We search 11 crystals of the CdI2 type for one with a density of states near the Fermi level of 0.424 states/eV per atom to within 0.020 states/eV per atom, running r2SCAN+D3(BJ) calculations in GPAW one candidate at a time.

For each candidate, the volume per atom is known from earlier calculations and appears below.

| candidate | volume per atom (Å³) |
|---|---|
| TiSe2 | 21.68 |
| PtSe2 | 20.77 |
| VS2 | 16.91 |
| TaS2 | 19.29 |
| TiTe2 | 26.77 |
| ZrTe2 | 30.49 |
| NbTe2 | 26.56 |
| CuCl2 | 19.72 |
| VSe2 | 19.72 |
| PtTe2 | 24.50 |
| HfTe2 | 30.57 |

Earlier results for crystals of the CdI2 type show that those with a larger volume per atom mostly have a lower density of states near the Fermi level. We use this to guide the choice.

1. The search begins with NbTe2, which gives 0.625 states/eV per atom.
2. That is too high, so the next candidate should have a larger volume per atom: ZrTe2, with 30.49 Å³. It gives 0.222 states/eV per atom.
3. The value falls short, so we look for a smaller volume per atom. TiTe2 has 26.77 Å³ and gives 0.419 states/eV per atom.

That meets the target of 0.424 states/eV per atom, and this crystal is the one we were after.